# Finding the pressure that gives TaMoTe2S2 (P3m1) a chosen lattice parameter c

We want to find the pressure at which the lattice parameter c of TaMoTe2S2 (P3m1) comes to 12.486 Å, to within 0.020 Å, and use PBE+D3(BJ) calculations in GPAW 26.7.0 for this purpose. The calculations can only be run at the following settings: 0, 1, 2 and 3 GPa.

At 3 GPa, the starting point, the result is 12.405 Å.

As pressure usually shortens the lattice parameters, and the present value is too low, the search moves towards 2 GPa. With this setting we obtain 12.489 Å.

With this value inside the tolerance, the search is complete after two runs.